# Biaxial strain in the (0001) plane and the density of CoNi2Cu2 (R-3m)

For CoNi2Cu2 (R-3m), the question was at which biaxial strain in the (0001) plane its density would equal 9.45 g/cm³, within 0.01 g/cm³. It was answered with PBEsol calculations run in VASP. Only -1.5, -1, -0.5 and 0 % were available as settings for the runs.

The starting point was 0 %, where the value came out as 9.39 g/cm³. The value so far was too low. Since stretching a crystal usually lowers its density, the next run used −0.5 %, which gave 9.45 g/cm³. This met the target within the tolerance. In all, two runs were made.